### Locating a chosen band gap among crystals that contain oxygen

Among 12 crystals that contain oxygen, we look for one whose band gap comes to 4.537 eV, allowing 0.200 eV. The band gap is obtained with r2SCAN in VASP 6.6.1, candidate by candidate. Earlier calculations give the formation energy of each candidate, as listed in the following table.

| candidate | structure | formation energy (eV/atom) |
|---|---|---|
| VNiO3 | Cmcm | −2.0212 |
| ZrSnPb2O6 | Pmm2 | −2.1934 |
| LuTaO4 | C2/c | −3.5513 |
| NaLaZrHfO6 | F-43m | −3.4545 |
| ZrHf2TiO8 | I-4 | −3.7222 |
| ZrNbO4 | Pmn2_1 | −3.2201 |
| ZnGe2O5 | P-1 | −1.7771 |
| BaCaTi2O6 | Fm-3m | −3.4189 |
| LaYAl2O6 | R32 | −3.6643 |
| MgZnO2 | Pmc2_1 | −2.2990 |
| Li2CrO4 | Cmcm | −2.0855 |
| Li7Mn4RhO12 | C2 | −2.1264 |

In the search that follows, one guide is the trend seen earlier for crystals that contain oxygen: where the formation energy is higher, the band gap is mostly smaller. For LaYAl2O6, the first candidate, the calculation gives 5.080 eV. The result lies above the target. The next candidate therefore has a higher formation energy, namely BaCaTi2O6 at −3.4189 eV/atom, and gives 2.254 eV. A linear estimate from the two latest results places the target near a formation energy of −3.6171 eV/atom. Among the remaining candidates, LuTaO4 (−3.5513 eV/atom) is closest, and its result is 4.553 eV. With this result inside the tolerance, the search among the crystals stops here.